Among 11 films with (100) faces, we look for an ionisation energy of 7.80 eV, within 0.10 eV. The ionisation energy of each candidate is calculated in turn, with rSCAN in VASP. The structures used here had already been relaxed with another method, r2SCAN. Before starting, it helps to look at what is already known. The band gap of each candidate has been calculated before and is given below.

```
candidate       crystal structure    film  band gap (eV)
SrAgSF(100)                P4/nmm   8.1 Å          1.247
Ga5As3P2(100)                Imm2   7.9 Å          1.375
HfO2(100)                  Pca2_1  10.4 Å          4.648
AlIn2Sb3(100)               I-4m2   4.5 Å          1.313
BSbO4(100)                    I-4   4.8 Å          3.880
TiGeO4(100)               P-42_1m   9.1 Å          2.467
Al2PN(100)                  P-4m2  16.0 Å          1.004
Mg5Te3Se2(100)               C2/m  13.7 Å          1.688
GaB2N3(100)                  Imm2   4.1 Å          1.381
GeO2(100)                  rutile  11.1 Å          2.761
HfSnO4(100)                  Cmmm  13.4 Å          1.921
```

For films with (100) faces, earlier results give a useful rule: the band gap and the ionisation energy mostly rise together, so a larger band gap points to a higher ionisation energy. We let this guide the search. Our first calculation is for Al2PN(100), with a result of 5.06 eV. To bring the result up, we pick a crystal with a larger band gap, namely GeO2(100) at 2.761 eV. The calculation gives 8.86 eV. The linear estimate gives a band gap of about 2.271 eV. The nearest candidate left is TiGeO4(100), whose band gap is 2.467 eV, and its result is 8.32 eV. Fitting a straight line through the last two points, we aim for a band gap of about 2.184 eV. That leads us to HfSnO4(100) (1.921 eV), which gives 7.83 eV. This result agrees with 7.80 eV within the tolerance, and the search ends with this crystal after four runs.